This section describes a search: at which biaxial strain in the (111) plane does the volume per atom of Cd4Te3Se (P-43m) come to 34.793 Å³, within 0.040 Å³? The calculations were done with PBE, using VASP. We can run the calculation at -1, -0.5, 0, +0.5 and +1 %, and at no other setting.

A first run at −1 % yields 34.154 Å³.
The result so far is too low, and stretching a crystal usually gives it more volume. On that basis the search continues with −0.5 %, which returns 34.362 Å³.
A straight line through the last two runs reaches the target at about +0.54 %. The nearest available setting is +0.5 %, which gives 34.779 Å³.
That is close enough to the target of 34.793 Å³, and the search stops after three runs.

All runs from this section are summarised below, listed in the order in which they were done.

| strain (%) | volume per atom (Å³) |
|---|---|
| −1 | 34.154 |
| −0.5 | 34.362 |
| 0.5 | 34.779 |